In this example we had 11 crystals of space group I2_12_12_1 and wanted to find one with a longitudinal speed of sound of 4.22 km/s, within 0.08 km/s. We calculated the longitudinal speed of sound with PET-MAD-S 1.6 in UPET 0.3.1, one candidate at a time.

We already had the mean atomic mass of all candidates, as shown in the table below.

| candidate | mean atomic mass (u) |
|---|---|
| CdPbAsP | 106 |
| MgSnAsP | 62 |
| MgGeSbAs | 73 |
| BeGeAsP | 47 |
| ZnSnAsP | 72 |
| BeGeTeC | 55 |
| ZnGeAsP | 61 |
| HgSiSbAs | 106 |
| AlCuBrN | 46 |
| ZnSnSbAs | 95 |
| CdSnBiSb | 140 |

We used a trend seen in earlier results for crystals of space group I2_12_12_1: those with a higher mean atomic mass mostly had a lower longitudinal speed of sound. This guided which candidate we picked. The search started with MgSnAsP. The calculation gave 4.71 km/s. The result was above the target. We therefore picked ZnSnAsP, with a higher mean atomic mass of 72 u, and got 4.67 km/s. The last value was too high, so we looked for a higher mean atomic mass. With 95 u, ZnSnSbAs fit, and it gave 3.96 km/s. The result was below the target. We therefore picked MgGeSbAs, with a lower mean atomic mass of 73 u, and got 4.25 km/s. That was close enough, and we had found the crystal we were after.